# Finding the biaxial strain in the (10-10) plane that gives TiO2 (P6_222) a wanted volume per atom

We determine the biaxial strain in the (10-10) plane for which the volume per atom of TiO2 (P6_222) equals 20.082 Å³ within 0.030 Å³, and we do so by running PET-OMat-S calculations in UPET 0.3.1. The calculations are possible at -2, -1, 0, +1 and +2 % and at no other setting.

We begin with a run at 0 %, which gives 20.241 Å³.

So far the result is too high. We know that stretching a crystal usually gives it more volume. This points to −1 %, which yields 20.096 Å³. The search stops here, with two runs in total, because this value matches 20.082 Å³ closely enough.